This search finds the biaxial strain in the (0001) plane for which Nb2AsC (P6_3/mmc) reaches an in-plane stress of 5.4 GPa, with a tolerance of 0.5 GPa. Runs use r2SCAN in VASP. Permitted settings for the runs are -1.5, -0.75, +0.75 and +1.5 %. Intermediate values are not available.

Run 1 is at -1.5 %: -5.0 GPa. More stretching needs more tensile stress. As the value is too low, -0.75 % is the next setting to try. It gives -2.6 GPa.

From a straight line through the last two points, the target lies near +1.75 %. At +1.5 %, the nearest setting, the result is 5.2 GPa. The result lies within the tolerance, and no further runs are needed.